The biaxial strain in the (001) plane at which the minimum direct gap of CdSe (zinc blende) attains 0.364 eV, to within 0.009 eV, is to be determined. For this purpose, calculations are carried out with WC using Elk 10.4.9. Prior to these calculations, the structures had been relaxed with PBEsol. The settings open to calculation are restricted to 0, +0.8, +1.6 and +2.4 %.

A value of 0.434 eV results from the first run, at 0 %. A value that is too high was obtained in the first run, which used the end point of the range of settings. The remaining settings all lie on one side of it, and +0.8 % is taken next. It gives 0.385 eV.

A further step in the same direction is needed, and the run at +1.6 % gives 0.338 eV. Although the results for the neighbouring settings +0.8 % and +1.6 % lie on either side of the target of 0.364 eV, both fall outside the tolerance. The best available result is therefore that for +0.8 %, namely 0.385 eV. If the result is assumed to vary linearly between +0.8 % and +1.6 %, the target corresponds to about +1.16 %.